For TeO3 (Pnma), the formation energy depends on the share of Te replaced by Se. We look for the setting that gives -0.706 eV/atom, within 0.040 eV/atom, using MACE-MPA-0+D3(BJ) in MACE. The choice is restricted. Runs are possible at 0, 25, 50, 75 and 100 %, and not at values in between.

A first calculation at 100 % gives -0.306 eV/atom. The first setting tried was the outermost one available. The value it produced was too high. Only one direction is left open. The next run uses 75 % and returns -0.491 eV/atom. A linear estimate from the last two runs puts the target at about 46 %. The closest setting we can use is 50 %, and it gives -0.691 eV/atom. This is within the tolerance of the target, so the search ends after three runs.